**Using thickness of a hydrogen-capped film with (110) faces to adjust the minimum direct gap of SiGe (zinc blende)**

For SiGe (zinc blende), the minimum direct gap depends on the thickness of a hydrogen-capped film with (110) faces. We look for the setting that gives 3.2 eV, within 0.1 eV, using GLLB-SC in GPAW 26.7.0. Before these calculations, each structure had been relaxed with PBE. Only a fixed set of settings can be run: 4, 6, 7.9 and 9.9 Å.

The first run, at 7.9 Å, gives 2.0 eV. The result is too low, but one point alone does not show the direction. A second run at 9.9 Å gives 1.7 eV. This moved the value away from the target, so we go the other way. At 4 Å the result is 3.2 eV. This is within the tolerance of the target, so the search ends after three runs.

For reference, all of these runs are collected in the table that follows. They appear in the order in which they were carried out.

| thickness (Å) | minimum direct gap (eV) |
|---|---|
| 7.9 | 2.0 |
| 9.9 | 1.7 |
| 4 | 3.2 |